Tuning the electron affinity of SiH (P-3m1) by number of layers

For SiH (P-3m1), the number of layers is sought at which the electron affinity equals 2.996 eV within a tolerance of 0.009 eV. The electron affinity is calculated with r2SCAN+D3(BJ) using GPAW. Calculations are available only at 1, 2, 3 and 5 layers.

A first calculation at 2 layers yields 2.901 eV. The value lies below the target, but with only one point the direction in which to proceed is undetermined. A run at 1 layer gives 2.815 eV. The result moved the wrong way. A run at 3 layers, on the opposite side, gives 2.942 eV. Since the previous step went the right way but fell short, the next setting lies further on, at 5 layers. It gives 2.998 eV. This meets the target of 2.996 eV. The search ends at 5 layers, with 2.998 eV, after four runs.